Among 12 crystals of two elements, we seek one whose minimum optical phonon frequency is 188.1 cm⁻¹ within 10.0 cm⁻¹, calculating candidates one by one with PBEsol in CP2K.

The search can draw on the mean atomic mass, which is known for every candidate:

| candidate | mean atomic mass (u) |
|---|---|
| TiSi2 (fluorite) | 34.7 |
| PdTe2 (CdI2 type) | 120.5 |
| NbN (I4_1md) | 53.5 |
| LaSi2 (I4/mmm) | 65.0 |
| WSi2 (P6_222) | 80.0 |
| Cd3P2 (P-3m1) | 79.8 |
| Sr3Ga (Fm-3m) | 83.1 |
| RbN3 (R-3m) | 31.9 |
| Mn2Al (I4/mmm) | 45.6 |
| VS (NiAs type) | 41.5 |
| VN (WC type) | 32.5 |
| AuPt2 (CdI2 type) | 195.7 |

Earlier results for crystals of two elements show that those with a higher mean atomic mass mostly have a lower minimum optical phonon frequency, and this guides the choice of candidates. The search opens with WSi2, at 154.7 cm⁻¹. The value is too low, which points to a lower mean atomic mass. The next candidate, LaSi2 at 65.0 u, gives 184.8 cm⁻¹. This is the crystal that matches 188.1 cm⁻¹, found after two runs.